### Target mean nearest-neighbour distance for ZnHgS2 (R3m): a search over the pressure

The aim here is to find the pressure that gives ZnHgS2 (R3m) a mean nearest-neighbour distance of 2.371 Å within 0.003 Å. All calculations were done with PBE in VASP. Only 0, 2, 4 and 6 GPa can be used as settings.

A first run at 0 GPa results in 2.417 Å.
At this point the result was too high. It is known that pressure usually brings the atoms closer together, so the next run used 2 GPa and gave 2.391 Å.
A straight line through the last two runs reaches the target at about 3.5 GPa. The nearest available setting is 4 GPa, which gives 2.369 Å.
That is close enough to the target of 2.371 Å, and no further runs were needed.